## A survey of crystals of three elements in search of a wanted density

We want to find, among 16 crystals of three elements, one whose density is 8.61 g/cm³ to within 0.30 g/cm³. Each candidate is calculated in turn with SevenNet-l3i5 in SevenNet.

For each candidate, the mean atomic mass is known in advance, as listed here.

\begin{tabular}{lrr}
\hline
candidate & structure & mean atomic mass (u) \\
\hline
GaInSe2 & P4/mmm & 85.6 \\
Al2Pt9Ge & P-3m1 & 156.9 \\
Hf3TiN4 & Imm2 & 79.9 \\
CuAuSn2 & Pmma & 124.5 \\
ZnNiCu2 & P4/mmm & 62.8 \\
Hf5CN4 & R-3m & 96.0 \\
Al3Ni2Rh & P-3m1 & 50.2 \\
Hf7NbC4 & R3m & 115.9 \\
Zn2SiO4 & I4/mmm & 31.8 \\
Co3Cu3Pt2 & P4mm & 94.7 \\
Sr2RhO4 & I4/mmm & 48.9 \\
YAlN2 & I4\_1/amd & 36.0 \\
Si3GeO8 & C2 & 23.7 \\
ZnCrSi & C2 & 48.5 \\
TaCrS4 & Cmmm & 60.2 \\
TiWN2 & P-6 & 64.9 \\
\hline
\end{tabular}

Earlier results for crystals of three elements show that those with a higher mean atomic mass mostly have a higher density. This guides the choice of the next candidate.

For Hf3TiN4, the first candidate, the result is 11.78 g/cm³.

The result is too high. Following the rule of thumb, we pick Al3Ni2Rh, which has a lower mean atomic mass of 50.2 u, and obtain 6.59 g/cm³.

Following a straight line through the previous two results leads to a mean atomic mass of about 61.8 u, so the next candidate is ZnNiCu2, at 62.8 u. It gives 8.75 g/cm³.

This is the crystal that was sought, so the search ends here.